The question is at which pressure the lattice parameter c of Cd4TeSeS2 (Pm) reaches 7.3392 Å, within 0.0050 Å. It is answered by PET-OMAD-S calculations in UPET. No settings other than 0, 0.5, 1, 1.5 and 2 GPa are accessible for the runs.

The search is started at 0 GPa, where 7.4071 Å results. It is known that pressure usually shortens the lattice parameters. With the current value too high, the search was therefore moved to 1 GPa, which gave 7.3590 Å.

A straight line through the last two runs reaches the target at about 1.41 GPa. The nearest available setting, 1.5 GPa, gives 7.3362 Å. The target of 7.3392 Å is reached within the tolerance. No further settings were tried.